What pressure brings the volume per atom of ZrNb3Al2C2 (P3m1) to 14.475 Å³? We accept anything within 0.020 Å³ and find it with LDA calculations in SIESTA. The settings we can run are 0, 1.5, 3 and 6 GPa, and those are the only ones available to us.

The first run is at 0 GPa, and it gives 14.706 Å³. Here the physics tells us where to go: pressure lowers the volume per atom. Our value is too high, so we step to 3 GPa and get 14.462 Å³. Close enough, so no further runs are needed. An interpolation between the runs suggests that exactly 14.475 Å³ is reached at about 2.84 GPa.